Calculations with PBE in the unnamed code were used to find the pressure that brings the maximum zone-centre phonon frequency without LO shift of InSn (Cmme) to 93.12 cm⁻¹ within 0.50 cm⁻¹. Within this data set, the setting takes the values 0, 0.5, 1 and 1.5 GPa only.

The initial calculation at 0.5 GPa yields 86.56 cm⁻¹.

Too low. With only one run, the direction is unknown, so 1.5 GPa was tried next. The result is 92.92 cm⁻¹. The result agrees with the target of 93.12 cm⁻¹ within the tolerance, so no further runs were made.